The maximum zone-centre phonon frequency without LO shift of 13 crystals that contain tin is calculated one by one with PBE+D3 in CP2K until one comes within 20 cm⁻¹ of 431 cm⁻¹. The mean atomic mass of each candidate is already known and is listed below.

| candidate | structure | mean atomic mass (u) |
|---|---|---|
| Ge9Sn | Imm2 | 77.2 |
| ZnSnN2 | R3m | 53.0 |
| SiSn | R-3m | 73.4 |
| SnPbBr6 | R3 | 100.7 |
| SnBi4 | I4/mmm | 190.9 |
| SnSe2 | CdI2 type | 92.2 |
| GeSn3C2 | Imm2 | 75.5 |
| Sn2TeSeS2 | P3m1 | 84.7 |
| SnPbO2 | P4mm | 89.5 |
| SiSn3C4 | P-43m | 54.0 |
| SnO2 | rutile | 50.2 |
| ZnSnSeC | I2_12_12_1 | 68.8 |
| SiSnC2 | P6_3mc | 42.7 |

Since earlier results for crystals that contain tin show that those with a higher mean atomic mass mostly have a lower maximum zone-centre phonon frequency without LO shift, the mean atomic mass of each candidate offered a guide to where its maximum zone-centre phonon frequency without LO shift would lie.

For the first candidate, ZnSnSeC, the calculated maximum zone-centre phonon frequency without LO shift is 568 cm⁻¹. The result is too high. Turning to a higher mean atomic mass, the next candidate is SnSe2 (92.2 u), which gives 238 cm⁻¹. The last two results, joined by a straight line, point to a mean atomic mass of about 78.5 u. Running Ge9Sn (77.2 u), the nearest remaining, gives 267 cm⁻¹. This is below the target, and SiSn is chosen next for its lower mean atomic mass of 73.4 u. It yields 441 cm⁻¹. This matches the target of 431 cm⁻¹, so the search stops with this crystal.